The question here is which biaxial strain in the (111) plane brings the volume per atom of PbS (rock salt) to 26.5 Å³ within 0.1 Å³, and we address it with WC in SIESTA 5.4.2. Because the runs could be performed only at -1.5, 0, +1.5 and +3 %, the search for the wanted value is restricted to these settings.

At 0 %, the initial run gives 26.1 Å³.

The value so far was too low. Because stretching a crystal usually gives it more volume, the next run used +1.5 %, which gave 26.5 Å³. That is close enough to the target of 26.5 Å³, and the search is complete after two runs.